I looked for the pressure at which the volume per atom of LaPd3B (Pm-3m) reaches 15.86 Å³, within 0.07 Å³, by calculating it with PBEsol in VASP 6.6.1. Only 0, 4, 8 and 16 GPa can be used as settings.

A first run at 0 GPa results in 16.43 Å³. I found the value to be too high. As pressure lowers the volume per atom, the next setting to try was 4 GPa, and it gave 16.01 Å³.

The change was in the right direction but too small. Going further, to 16 GPa, gives 15.03 Å³. Because the results at 4 GPa and 16 GPa lie on either side of the target, I tried 8 GPa next. This gives 15.65 Å³. Between the neighbouring settings 4 GPa and 8 GPa the result crosses the target of 15.86 Å³, but neither run falls within the tolerance. Of the two, 4 GPa is closer, at 16.01 Å³. Interpolating linearly, I estimate that the target would be reached at about 5.7 GPa.